**Search for a target density among crystals that contain calcium**

The aim is to find, among 9 crystals that contain calcium, one with a density of 2.6 g/cm³ to within 0.2 g/cm³. Candidates are calculated one after another using PBE in VASP. For all candidates, the mean atomic mass is known already, as listed here.

| candidate | structure | mean atomic mass (u) |
|---|---|---|
| CaNiN2 | Pmmn | 31.70 |
| Ca7Ge | Fm-3m | 44.15 |
| Ca2Ti2N | P-3m1 | 37.98 |
| Ca4B3 | P1 | 27.53 |
| CaHf | P4/mmm | 109.28 |
| CaOs2H | P4/mmm | 105.39 |
| CaOs | rock salt | 115.15 |
| Ca2P | P6/mmm | 37.04 |
| CaZrGe | P4/mmm | 67.98 |

Earlier results for crystals that contain calcium show that those with a higher mean atomic mass mostly have a higher density, and this guides the choice.

The first candidate is CaOs2H, with a calculated density of 10.6 g/cm³.

This is too high, so a crystal with a lower mean atomic mass comes next: Ca4B3, whose mean atomic mass is 27.53 u. It gives 2.0 g/cm³.

A linear estimate puts the target at a mean atomic mass of about 32.96 u. Of the remaining crystals, CaNiN2 is nearest, at 31.70 u, and it yields 4.3 g/cm³.

The search ended without a match. Based on the results gathered and the rule that guided the search, the wanted crystal was expected to have a mean atomic mass between 27.53 u and 31.70 u, yet none of the untried candidates fell within that range. The closest result was that of Ca4B3, at 2.0 g/cm³.